Search among 15 crystals that contain carbon for a bulk modulus of 281.52 GPa, within 10.00 GPa. Each bulk modulus is calculated separately, with MACE-MPA-0 in MACE 0.3.16.

Earlier calculations give the formation energy of each candidate:

```
candidate,formation energy (eV/atom)
SiSnC2 (P-4m2),0.292
Ta3NbC4 (C2/c),-0.618
TaNb7C4N4 (C2),-0.607
Na6CS (P-6m2),0.118
TiCdCo6C2 (P4/mmm),-0.078
HfTa7C5 (R3m),-0.637
Ta8C5 (R-3m),-0.606
VWC2 (R3m),0.168
Si4Ge3Sn2Pb2C5 (Pm),0.523
Ti2VC3 (I4/mmm),-0.747
Ti3Nb2C2N3 (Imm2),-1.197
ZrTaC (P3m1),-0.588
Mn6SiGeC2 (P4/mmm),-0.167
Hf2Ta3MoC6 (Cm),-0.685
ZrHf2C2N (P-3m1),-1.298
```

Earlier data on crystals that contain carbon help here. Those with a higher formation energy tend to have a lower bulk modulus. So the formation energy points to the next candidate.

Ti2VC3 is calculated first. It gives 296.85 GPa. Too high. Next comes a crystal with a higher formation energy, Hf2Ta3MoC6 (-0.685 eV/atom). Result: 337.25 GPa. With Hf2Ta3MoC6 the result got worse, not better. So the formation energy is not the whole story. The search continues. Since the result is too high, the next candidate has a higher formation energy. This is ZrTaC, with -0.588 eV/atom. Its result: 158.04 GPa. Since the result is too low, the next candidate has a lower formation energy. This is Ta3NbC4, with -0.618 eV/atom. Its result: 372.02 GPa. The result is above the target. So the next pick is Ta8C5, with a higher formation energy of -0.606 eV/atom. It gives 274.88 GPa. This crystal matches the target 281.52 GPa. The search stops after five runs.